I wanted to find the biaxial strain in the (100) plane at which the minimum direct gap of Sr2NbAlO6 (P4/mmm) reaches 2.63 eV, within 0.01 eV, using B3LYP calculations in the unnamed code. The crystal structures were relaxed beforehand with r2SCAN. Only the settings -3, -2, -1 and 0 % are open to me for calculations.

Starting point: −3 %, result 2.53 eV. Because the first result was too low at the extreme setting, only one side of the range is left to search. I took −2 % next and obtained 2.60 eV.

The last step went the right way but not far enough, so I ran −1 % next. It gave 2.67 eV. This search stops without a setting that meets the tolerance. The target of 2.63 eV falls between the results of the adjacent settings −2 % and −1 %, and neither is close enough. The best available is −2 %, which gave 2.60 eV. A linear estimate between them places the target at about −1.6 %.